Which biaxial strain in the (10-10) plane brings the volume per atom of ZnSe (wurtzite) to 24.171 Å³, give or take 0.070 Å³? The calculations below, done with PBE in GPAW, settle it. The available runs are at -2.4, -1.2, 0, +1.2 and +2.4 %, and computing at any other setting was not possible.

A first run at −1.2 % yields 23.164 Å³. Given that stretching a crystal usually gives it more volume and that the result is too low, +1.2 % is next. That run returned 23.849 Å³.

The last two results, joined by a straight line, hit the target at roughly +2.3 %. So next is +2.4 %, giving 24.204 Å³. Close enough: the result is within tolerance, and three runs were needed in total.